Matching a set mean nearest-neighbour distance for Cu2AgAuSn2 (I4mm) by varying the biaxial strain in the (100) plane

To find the biaxial strain in the (100) plane giving Cu2AgAuSn2 (I4mm) a mean nearest-neighbour distance of 2.6856 Å (tolerance 0.0010 Å), a series of PET-MAD-S 1.6 calculations was carried out in UPET. The settings open to calculation are limited to -1, 0, +1 and +2 %.

The initial calculation, at +1 %, returns 2.7101 Å.

At this stage the result is too high. It is known that stretching a crystal usually moves its atoms apart, so the search moved to -1 %, which gave 2.6853 Å.

This meets the target within the tolerance, so the search is complete after two runs.